**Selection of crystals that contain magnesium with a given maximum zone-centre phonon frequency without LO shift**

Among 10 crystals that contain magnesium, a crystal with a maximum zone-centre phonon frequency without LO shift within 6 cm⁻¹ of 350 cm⁻¹ is sought. Each candidate is calculated in turn with PET-OMAD-S, using UPET 0.3.1. Values of the volume per atom for all candidates were available from earlier calculations and are collected below.

| candidate | volume per atom (Å³) |
|---|---|
| MgCdGe (half-Heusler) | 21.66 |
| MgSiGe (R3m) | 19.62 |
| MgCuAg (Imma) | 16.27 |
| CsKMgS2 (P-4m2) | 29.64 |
| Y3Mg2Sn (P-3m1) | 25.70 |
| Li3MgGa4 (P-4m2) | 16.20 |
| MgSnO3 (R-3) | 11.34 |
| SrMgTe4 (P2_1/c) | 33.05 |
| MgZnCd2 (Heusler) | 18.96 |
| KNaMg2As2 (P4mm) | 24.73 |

For crystals that contain magnesium, earlier results indicate that the maximum zone-centre phonon frequency without LO shift is mostly lower where the volume per atom is larger. The choice of candidates follows this. The search begins with MgSiGe. Its maximum zone-centre phonon frequency without LO shift is 338 cm⁻¹. The value is too low, so we turn to MgZnCd2, whose volume per atom is smaller at 18.96 Å³. Its result is 205 cm⁻¹. Contrary to the rule of thumb, MgZnCd2 lies further from the target. The volume per atom alone does not decide the result, and the search goes on. Being below the target, this calls for a smaller volume per atom. MgSnO3, at 11.34 Å³, gives 610 cm⁻¹. Joining the last two results by a straight line gives about 16.23 Å³ as the volume per atom for the target. Li3MgGa4, with 16.20 Å³, is nearest among those left and gives 348 cm⁻¹. With a result inside the tolerance, this is the crystal sought, found after four runs.